To see where the volume per atom of Y3Sc2InN6 (Cm) comes to 13.38 Å³ within 0.02 Å³, I varied the biaxial strain in the (010) plane and calculated each case with PET-OMat-S in UPET 0.3.1. I can't choose the setting freely. The runs can be done at -2.25, -1.5, -0.75 and 0 % and at no other values.

I started at -1.5 % and got 13.10 Å³. The value so far was too low. Since stretching a crystal usually gives it more volume, I knew which side to go to, and the next run at 0 % gave 13.39 Å³. This is close enough to 13.38 Å³, and the search ended with that run. Exactly 13.38 Å³ should be reached near -0.052 %, interpolating between the results.